## Band gap of Si3N4 (Fd-3m) as a function of pressure

The pressure at which the band gap of Si3N4 (Fd-3m) comes to 3.376 eV, within 0.010 eV, is sought. Calculations were performed with PBE in GPAW. No settings other than 0, 4, 8 and 16 GPa were considered in the calculations.

The first run, at 0 GPa, gives 3.293 eV.

A value that was too low was obtained in the first run, which used one of the two extreme settings. The remaining candidates all lay on one side, and 8 GPa was taken next. The result was 3.394 eV.

The results at 0 GPa and 8 GPa bracket the target. A run at 4 GPa, in between, gives 3.344 eV.

The closest result, 3.394 eV, was obtained with 8 GPa, but it lies outside the tolerance, as does the result for the other neighbouring setting. Of the two settings, 4 GPa and 8 GPa, neither reaches 3.376 eV, which lies between their results. Linear interpolation gives about 6.6 GPa.

A complete record of the runs, arranged in the order in which they were made, is given in the table below.

```
pressure (GPa)	band gap (eV)
0	3.293
8	3.394
4	3.344
```